### Finding a crystal with a set density among crystals of space group Amm2

The target is a density of 5.376 g/cm³, within 0.080 g/cm³. The candidates are 10 crystals of space group Amm2. Each run uses Stillinger-Weber in LAMMPS on one candidate. The table below lists the known mean atomic mass of each candidate.

\begin{tabular}{lr}
\hline
candidate & mean atomic mass (u) \\
\hline
ZnHg3Te4 & 147.2 \\
Cd4TeSeS2 & 90.0 \\
Zn2Cd2TeSeS2 & 78.3 \\
Zn2Cd2SeS3 & 66.3 \\
CdHg3SeS3 & 111.2 \\
Zn3CdSe4 & 78.1 \\
ZnCd3Te2Se2 & 102.0 \\
Cd4TeS3 & 84.2 \\
Cd7HgTe2Se6 & 107.3 \\
Zn3CdTe4 & 102.4 \\
\hline
\end{tabular}

The choice of candidates is guided by earlier results. For crystals of space group Amm2, those with a higher mean atomic mass mostly have a higher density.

The search starts with CdHg3SeS3. The result is 7.172 g/cm³. This is above the target. The next crystal is Zn2Cd2SeS3, whose mean atomic mass of 66.3 u is lower. It gives 4.788 g/cm³. A straight line through the last two results puts the target at a mean atomic mass of about 77.4 u. Among the remaining candidates, Zn3CdSe4 comes nearest, at 78.1 u. It gives 5.423 g/cm³. The tolerance is met. The search ends after three runs.